### Selection of a crystal by effective electron mass from crystals of space group C2/m that contain nitrogen

Which of 12 crystals of space group C2/m that contain nitrogen has an effective electron mass of 0.31 mₑ, within 0.02 mₑ? We calculated the effective electron mass with r2SCAN in VASP, one candidate at a time. As a starting point, the table below lists the band gap of each candidate as obtained in earlier calculations.

| candidate | band gap (eV) |
|---|---|
| YSc2Al2N5 | 1.2 |
| YScGaN3 | 1.1 |
| Y6Sc4GaInN12 | 0.9 |
| Y2Al3InN6 | 1.9 |
| YSc6InN8 | 0.8 |
| ScAl3Ga2N6 | 3.4 |
| TaNO | 2.6 |
| Y2Sc3InN6 | 1.0 |
| Y2ScAl2InN6 | 1.5 |
| Cd2HgC3N6 | 1.6 |
| La2Sc8AlInN12 | 1.0 |
| Sc4InN5 | 1.1 |

For crystals of space group C2/m that contain nitrogen, earlier results indicate that the effective electron mass is mostly larger where the band gap is larger. The search made use of this relation. For YSc2Al2N5, the first candidate, the calculation yields 0.41 mₑ. With the value above the target, the search moved to Y6Sc4GaInN12, a crystal with a smaller band gap (0.9 eV), which gives 0.31 mₑ. This crystal thus satisfies the target of 0.31 mₑ within the tolerance and is the one sought.